At which biaxial strain in its plane does the mean nearest-neighbour distance of InSbTeSe2 (single layer) reach 2.834 Å, within 0.001 Å? We answer this with PBEsol calculations in GPAW 26.7.0. The choice of setting is limited to 0, +0.5, +1 and +2 %.

The search begins at 0 %, which gives 2.830 Å.

So far the value is too low. We know that stretching a crystal usually moves its atoms apart. The search therefore moves to +1 % and obtains 2.839 Å.

A linear estimate from the last two runs puts the target near +0.44 %. We run at +0.5 %, the closest setting, and get 2.834 Å.

The result meets the target of 2.834 Å within the tolerance. The search ends after three runs.